The aim is to find the strain along [110] under uniaxial stress at which PbTe (rock salt) has a minimum direct gap of 1.68 eV, within 0.01 eV. Each run is a TASK calculation in VASP 6.6.1. The structures used here come from an earlier relaxation with HSE06. Runs are possible at 0, +1.5, +3 and +4.5 % only.

The first run, at 0 %, gives 1.73 eV. Because the first run sat at the edge of the range and its value was too high, the search can only move in one direction. +3 % is next and yields 1.64 eV. The last two results, joined by a straight line, reach the target at about +1.7 %. At +1.5 %, the nearest available setting, the result is 1.70 eV. No setting meets the tolerance. +1.5 % and +3 % are neighbours and bracket the target of 1.68 eV, but neither result is close enough. The closest is +1.5 %, with 1.70 eV. Linear interpolation between the two reaches 1.68 eV at about +2.0 %.